I looked for one of 9 crystals of space group P3m1 with an effective electron mass of 0.089 mₑ within 0.010 mₑ, calculating the candidates one by one with LDA in SIESTA. The crystal structures themselves come from an earlier relaxation with PBEsol. Here are the band gaps of the candidates, as known from previous calculations:

```
candidate,band gap (eV)
Y2AlInN4,1.23
MgCd3Te2Se2,0.34
Zn2CdHgS4,0.74
Zn6TeSe4S,0.45
AlGa2P3,1.48
MgZn2CdO4,0.44
HfSi2C3,0.96
Mg2Zn4Te3S3,0.70
MgZn3Te2Se2,0.76
```

Past results for crystals of space group P3m1 show the band gap and effective electron mass rising together for the most part, with a larger band gap generally meaning a larger effective electron mass. That shaped the order of the search.

The first candidate was Y2AlInN4, with an effective electron mass of 0.177 mₑ. With the result too high, I turned to MgZn3Te2Se2, which has a smaller band gap (0.76 eV), and obtained 0.119 mₑ. Drawing a straight line through the two latest results gives about 0.52 eV for the band gap. Zn6TeSe4S, at 0.45 eV, is the nearest of the remaining crystals, and its result was 0.096 mₑ. So this is the crystal in question, and the search ended after three runs.